The volume per atom of AlAs (zinc blende) should come to 23.447 Å³, within 0.020 Å³. The strain along [111] under uniaxial stress that achieves this is sought with PBE in GPAW. The available settings are -3, -2, -1 and 0 %, and nothing in between can be run.

A first calculation at -2 % returns 23.310 Å³. So far the result is too low, and stretching a crystal usually gives it more volume. That points to 0 %, which gives 23.589 Å³. Drawing a straight line through the last two results puts the target at about -1.0 %. The run at -1 %, the nearest setting, gives 23.448 Å³. That is within the tolerance of the target, so the search ends.